Selecting from crystals that contain aluminium a crystal with a chosen elastic constant C44

Calculations with PET-OMat-S in UPET are used to find which of 9 crystals that contain aluminium has an elastic constant C44 of 114 GPa, within 4 GPa. They are made for one candidate at a time.

Previous calculations provide the formation energy for all candidates. They are shown in the table that follows.

| candidate | formation energy (eV/atom) |
|---|---|
| AlFe3C (Pm-3m) | -0.200 |
| Al2NiCu (R3m) | -0.124 |
| Al3Ga2Sb2As3 (R3m) | -0.260 |
| Al3CuPtRh3 (P4mm) | -0.855 |
| LuAl3 (Cu3Au type) | -0.384 |
| Al2TeC (R3m) | 0.026 |
| Al3Ga4BAs4N4 (P3m1) | -0.223 |
| Zr4AlN3 (P6_3/mmc) | -1.478 |
| V3Al3P8 (R3) | -0.130 |

Within crystals that contain aluminium, earlier results show a higher formation energy mostly paired with a lower elastic constant C44, and this is what guides the choice here.

1. We begin with Al3CuPtRh3 and obtain 104 GPa.
2. Since the value is too low, the next candidate is Zr4AlN3, with a lower formation energy of -1.478 eV/atom. Its result is 116 GPa.

With this, the crystal that matches the target of 114 GPa has been found.